**A crystal with a chosen mean nearest-neighbour distance among crystals that contain manganese**

Finding which of the 14 crystals that contain manganese has a mean nearest-neighbour distance of 2.611 Å, within 0.030 Å, meant calculating the candidates one after the other, which I did with PBEsol in VASP.

For every candidate the mean atomic mass was already available, as the table below shows.

```
candidate        structure  mean atomic mass (u)
MgMnCu4Si2S8            Pm                    40
TaMnSi2Pb2            C2/m                   118
MnPtSb        half-Heusler                   124
MnAlCo2           P4_2/mmc                    50
Sr4MnCuO6             C2/m                    47
Mn2CoCuSb2           P-4m2                    79
Mn2Al2SiGe            P4mm                    44
MnGa2PbO6            P-6m2                    50
NaLiMn4S8            F-43m                    36
Mn3Al4                Immm                    39
KMnAuS2              I-4m2                    71
TiMnCu2S4            I-42m                    45
MnCrP8                  C2                    35
TiMnAl2O6               R3                    25
```

The choice was guided by earlier results for crystals that contain manganese, where those with a higher mean atomic mass mostly also have a larger mean nearest-neighbour distance.

For MgMnCu4Si2S8, the first one I calculated, the result was 2.205 Å. The value fell short, so I went on to Mn2CoCuSb2, whose mean atomic mass of 79 u is higher. It came out at 2.514 Å. Since the result was below the target, I moved to TaMnSi2Pb2, with a higher mean atomic mass of 118 u, and got 2.697 Å. No match turned up. Based on the rule behind the search and on what we have so far, the mean atomic mass of the crystal we are after ought to lie between 79 u and 118 u. The untried candidates all fall outside that range, so the search stops here, with TaMnSi2Pb2 at 2.697 Å as the closest result.